At which biaxial strain in the (100) plane does the Fermi velocity of HfTiN2 (P4/mmm) reach 7.58 ×10⁵ m/s, within 0.02 ×10⁵ m/s? We answer this with PBEsol calculations in VASP. Our calculations admit no settings other than -1, -0.5, 0, +0.5 and +1 %.

The first run, at 0 %, gives 7.68 ×10⁵ m/s. This value is too high, and one run does not tell us which way to go, so we add a second run at +0.5 %. It gives 7.59 ×10⁵ m/s. The value falls within the tolerance, which concludes the search.